**Searching crystals that contain gallium for a target band gap**

The task is to find, among 16 crystals that contain gallium, the one with a band gap of 0.439 eV within 0.060 eV. Calculations with PBE+D3(BJ) in GPAW treat the candidates one by one. The candidates and their known mean atomic masses are as follows.

| candidate | structure | mean atomic mass (u) |
|---|---|---|
| Al2Ga9InSe3S9 | P31m | 55 |
| Ga8Te3Se3S2 | Cm | 78 |
| Ga3TlGe4Te4 | Cm | 101 |
| Ga6In2TeSe7 | P3m1 | 83 |
| AlGa2In5Te3Se5 | Pm | 95 |
| GaInAs2 | R3m | 84 |
| Ga3BiAs2 | I-4m2 | 95 |
| GaSbTeSe2 | Cm | 95 |
| GaAlSb2 | P3m1 | 85 |
| Ga12Te9SeS2 | P31m | 89 |
| AlGaIn2Se2S2 | Pm | 69 |
| GaSe | R3m | 74 |
| Ga2Tl2SeS3 | P3m1 | 90 |
| TaGaCl8 | P2 | 53 |
| GaInSeS | P6_3mc | 74 |
| GaIn2As2P | P3m1 | 80 |

Among crystals that contain gallium, a higher mean atomic mass mostly goes with a smaller band gap, according to earlier results. The search uses this to choose candidates.

A calculation for Ga3BiAs2, the first candidate, gives a band gap of 0.000 eV.

The value is too low, so GaAlSb2, with a lower mean atomic mass of 85 u, comes next and gives 0.250 eV.

A straight line through the last two results puts the target at a mean atomic mass of about 77 u. Among the remaining candidates, Ga8Te3Se3S2 comes nearest (78 u) and gives 0.650 eV.

The last two results, joined by a straight line, point to a mean atomic mass of about 82 u. Ga6In2TeSe7 (83 u) lies nearest and gives 0.420 eV.

This crystal meets the target of 0.439 eV, so no further candidate follows.